Question: at what biaxial strain in the (001) plane does the band gap of Ga3AlAs4 (P-4m2) reach 0.24 eV, within 0.02 eV? I answered this with PBE calculations in the unnamed code. Only -1, 0, +1 and +2 % can be run, and nothing in between.

A first run at 0 % yields 0.53 eV.

That is too high, and one run does not show which direction helps, so I ran +2 % as well: 0.25 eV.

That is within the tolerance of the target, so the search stops here after two runs.